### Finding the biaxial strain in the (0001) plane that gives GaN (wurtzite) a target mean nearest-neighbour distance

At which biaxial strain in the (0001) plane does the mean nearest-neighbour distance of GaN (wurtzite) reach 1.963 Å, within 0.001 Å? Calculations with MACE-MPA-0 in MACE 0.3.16 answer this. Keep in mind that the crystal can be computed at 0, +1.5, +3 and +4.5 % only.

Starting at +3 %, we obtain 1.982 Å. The value so far is too high. Since stretching a crystal usually moves its atoms apart, the next setting to try is 0 %, which gives 1.962 Å. Since this value lies within the tolerance, no further run is needed.